The maximum zone-centre phonon frequency without LO shift of crystals that contain magnesium and a search for a target value

Using the unnamed code with PBE+D3(BJ), the maximum zone-centre phonon frequency without LO shift is calculated for one candidate at a time, to find which of 9 crystals that contain magnesium has a value of 300.1 cm⁻¹, within 20.0 cm⁻¹. The table below lists the bulk modulus of each candidate, taken from earlier calculations.

| candidate | structure | bulk modulus (GPa) |
|---|---|---|
| Mg2BrCl3 | P3m1 | 21.2 |
| MgCl2 | R-3m | 21.8 |
| MgCdPI | P3m1 | 26.6 |
| MgCdI4 | C2/m | 17.6 |
| MgSn3O4 | Cm | 36.0 |
| MgZnCl4 | C2/m | 22.9 |
| MgZnH4O4 | C2/m | 56.6 |
| MgCdCl4 | C2/m | 20.9 |
| Mg2SiSnO6 | R3 | 164.7 |

Earlier results for crystals that contain magnesium show that those with a higher bulk modulus mostly also have a higher maximum zone-centre phonon frequency without LO shift. This was used to guide the choice of candidates.

For the first candidate, MgZnH4O4, the calculated maximum zone-centre phonon frequency without LO shift is 3707.4 cm⁻¹. This is too high, so the next candidate has a lower bulk modulus: MgCdI4, with 17.6 GPa. It gives 230.7 cm⁻¹. The last two results give a straight line. The target lies at a bulk modulus of about 18.4 GPa. Of the candidates left, MgCdCl4 is closest (20.9 GPa). It gives 295.2 cm⁻¹. Since this lies within the tolerance, this crystal is the one being searched for.